Matching a wanted formation energy among crystals that contain manganese

The search covers 9 crystals that contain manganese, looking for one with a formation energy of -1.47 eV/atom, within 0.02 eV/atom. Each candidate is calculated separately with PBE in SIESTA 5.4.2.

For each candidate, the table below gives its mean atomic mass, which is known beforehand.

| candidate | structure | mean atomic mass (u) |
|---|---|---|
| MnZnO2 | P1 | 38.1 |
| Mn2ZnPd | P4/mmm | 70.4 |
| MnCoCu3Pd3 | P-4m2 | 78.0 |
| MnCo2Pd | P4mm | 69.8 |
| MnCoSb | half-Heusler | 78.5 |
| MnPtTe2 | P-3m1 | 126.3 |
| MnCoNi3Pd3 | P-4m2 | 76.2 |
| Mn4CoNi2Pt | P4mm | 73.9 |
| MnSnS3 | R3 | 54.0 |

Earlier results for crystals that contain manganese show that those with a higher mean atomic mass mostly have a higher formation energy. This guides the choice of the next candidate.

For MnCo2Pd, the first candidate, the result is -0.01 eV/atom. That is too high, so the next candidate should have a lower mean atomic mass: MnZnO2, at 38.1 u. It gives -1.48 eV/atom. The value lies within the tolerance, which makes this crystal the answer to the search.